# Thickness of a film with (001) faces as a route to a target minimum direct gap in NaH (rock salt)

To find the thickness of a film with (001) faces that brings the minimum direct gap of NaH (rock salt) to 4.9 eV within 0.1 eV, runs with HSE06@PBE in GPAW 26.7.0 are made at several settings. The structures used here had been relaxed beforehand with r2SCAN. Runs could be performed at 7.2, 12, 16.8 and 21.5 Å and at no other settings.

At 21.5 Å, the first run yields 4.6 eV. With the first run placed at the extreme end of the range and its result too low, the search could only move in one direction. 12 Å was therefore tried next, giving 4.9 eV. At 12 Å, with 4.9 eV, the target of 4.9 eV is met.